For MnNi3 (Cu3Au type), the biaxial strain in the (111) plane was varied to bring the density to 8.39 g/cm³, within 0.01 g/cm³. Each run was an MEAM calculation in LAMMPS. Because runs were possible at -0.5, 0, +0.5 and +1 % only, the search was restricted to this set of settings.

At +0.5 %, the first calculation gave 8.44 g/cm³. At this point the value was too high. From physics, stretching a crystal usually lowers its density. Following this, +1 % was run next and gave 8.39 g/cm³. This was within the tolerance of the target, so the search ended.